### Band gap of MgZnCdO3 (P3m1) as a function of strain along [0001] under uniaxial stress

The task is to determine the strain along [0001] under uniaxial stress at which the band gap of MgZnCdO3 (P3m1) reaches 1.86 eV, within 0.01 eV. This is addressed by calculations with HSE06@PBE in GPAW. The calculations were performed on structures that had been relaxed beforehand with PBE. Calculations are available only at the following settings: 0, +1.5, +3 and +4.5 %.

A first calculation at +1.5 % yields 1.92 eV. With the value too high and only one run available, the correct direction is unknown. A run at 0 % gives 1.96 eV. The result moved away from the target, so the direction is reversed. At +3 %, the value is 1.86 eV. The result agrees with the target of 1.86 eV within the tolerance, so no further runs are needed.